Crystals of space group P-3m1: selection by formation energy

This search looks for a crystal among 12 crystals of space group P-3m1 whose formation energy comes to -2.9611 eV/atom, to within 0.1000 eV/atom. Each is calculated in turn with PBEsol in the unnamed plane-wave code. For each candidate, mean nearest-neighbour distance is already known from earlier calculations:

```
candidate	mean nearest-neighbour distance (Å)
NiAuSn2	2.624
PdPtTe4	2.695
Hf2TaC2N	2.250
AuRhSn2	2.698
Rb4TaGaF12	2.098
Hf8Mo4CN3	2.406
Cs5RbF6	2.940
Nb2VC3	2.159
Hf2CN4	1.714
Ga2Ag9Sn	2.843
Zr2BC	2.368
W2Mo	2.724
```

Earlier results on crystals of space group P-3m1 show a trend: where mean nearest-neighbour distance is larger, formation energy is mostly higher. Candidates are chosen with this in mind.

First candidate: NiAuSn2. Formation energy: -0.2804 eV/atom.

This is too high, so a crystal with a smaller mean nearest-neighbour distance comes next: Rb4TaGaF12, whose mean nearest-neighbour distance is 2.098 Å. It gives -3.0022 eV/atom.

This crystal is the one the search was looking for.